Using PBEsol in VASP 6.6.1, we look for the strain along [001] under uniaxial stress at which BaTe (rock salt) has an electronic permittivity of 6.35, give or take 0.01. The workflow can run calculations only at 0, +1.2, +2.4 and +3.6 %.

Our first setting is +3.6 %. The result is 6.22. With the first result too low and the first setting already at the edge of the range, there is only one direction left to search. Running +1.2 % next gives 6.30. Drawing a straight line through the last two results, we expect the target near −0.3 %. We run the closest available setting, 0 %, and get 6.35. This meets the target within the tolerance, and the search is complete after three runs.

The following table gives each run from the steps above, in the order in which they were made.

```
strain (%)  electronic relative permittivity
3.6                                     6.22
1.2                                     6.30
0                                       6.35
```